Aim: find the pressure at which GeSn (zinc blende) has a density of 5.81 g/cm³, within 0.03 g/cm³. Calculations with r2SCAN in the unnamed code. Runs can be set up at 0, 1.5, 3, 4.5 and 6 GPa. Intermediate settings are not possible.

At 4.5 GPa the first run gives 5.92 g/cm³.

Value too high at this point. Because pressure raises the density, the correction points toward 1.5 GPa. Run at 1.5 GPa: 5.66 g/cm³.

From a linear estimate through the last two points, the target lies at about 3.2 GPa. The nearest setting available is 3 GPa, which gives 5.80 g/cm³.

That meets the target 5.81 g/cm³ within tolerance. Search stopped after three runs.